Let us find, among 11 crystals of space group P6_3/mmc that contain nitrogen, one whose elastic constant C12 is 203.60 GPa within 6.00 GPa. We calculate the candidates one by one with PET-OMat-S in UPET.

For each candidate, the formation energy is known from earlier calculations and is shown in the table.

| candidate | formation energy (eV/atom) |
|---|---|
| Cr2AlN | -0.39 |
| MgAgN | 0.19 |
| ZrWN2 | -0.82 |
| RuMoN2 | -0.01 |
| Ti4SiN3 | -1.52 |
| Ta2NbN3 | -0.96 |
| MgCrN2 | -0.75 |
| WN | -0.28 |
| Hf4VN3 | -1.29 |
| MgWN2 | -0.96 |
| CuAgN | 0.74 |

For crystals of space group P6_3/mmc that contain nitrogen, earlier results show the formation energy and the elastic constant C12 mostly rising together, so a higher formation energy suggests a higher elastic constant C12. That guides our choice.

1. The first candidate is MgAgN. Its elastic constant C12 comes out as 417.58 GPa.
2. Since the result exceeds the target, the next candidate has a lower formation energy. This is Ti4SiN3 (-1.52 eV/atom), which gives 134.41 GPa.
3. Since the result is too low, Ta2NbN3 comes next. Its formation energy of -0.96 eV/atom is higher. The calculation gives 207.00 GPa.

So this crystal is the one we were looking for.